Our question: at what biaxial strain in the (001) plane does the mean nearest-neighbour distance of SiGe3 (P-4m2) reach 2.4608 Å, within 0.0020 Å? We answer it with PBEsol calculations in GPAW 26.7.0. The answer must come from the settings we can actually run. Those are 0, +1.2, +2.4 and +3.6 %, and only those.

We begin with a run at 0 %. It returns 2.4240 Å. So far the value is too low. Since stretching a crystal usually moves its atoms apart, the search moves to +1.2 %. That run gives 2.4363 Å. Draw a straight line through the last two runs. It reaches the target at about +3.6 %. The nearest available setting is +3.6 %. It gives 2.4599 Å. The result lies within the tolerance. The search is over after three runs.